Which of 10 crystals of space group I4_1/amd has a band gap of 5.5 eV, within 0.2 eV, is examined here with PW91 in SIESTA 5.4.2, the band gap being calculated for one candidate at a time. For each candidate, the volume per atom obtained in earlier calculations is given in the table below.

| candidate | volume per atom (Å³) |
|---|---|
| Si | 15.673 |
| LiLuO2 | 12.176 |
| TiO2 | 11.679 |
| BaAg2O2 | 19.374 |
| YAsO4 | 13.620 |
| HfSiO4 | 11.027 |
| SnSiO4 | 11.210 |
| YPO4 | 12.190 |
| Al | 19.538 |
| SiO2 | 8.909 |

Earlier results indicate that, within crystals of space group I4_1/amd, the band gap mostly falls as the volume per atom rises: those with a larger volume per atom have a smaller band gap. The search was directed on this basis. The search is begun with SnSiO4, giving 1.5 eV. This result is too low, so a crystal with a smaller volume per atom is taken next: SiO2, with a volume per atom of 8.909 Å³. It gives 5.6 eV. The target of 5.5 eV is reached within the tolerance, and the search was completed after two runs with this crystal.